The aim is to find the pressure at which the mean nearest-neighbour distance of B2CS (R3m) comes to 1.6758 Å, within 0.0005 Å. Calculations with PBEsol in VASP 6.6.1 are used for this. Runs may be made at 0, 1.5, 3 and 4.5 GPa. No other settings are possible.

At 3 GPa, the first calculation yields 1.6787 Å.

As pressure usually brings the atoms closer together, and the present result is too high, the setting 4.5 GPa lies on the appropriate side. Its run gives 1.6757 Å. The result lies within the tolerance of the target value, so the search is complete after two runs.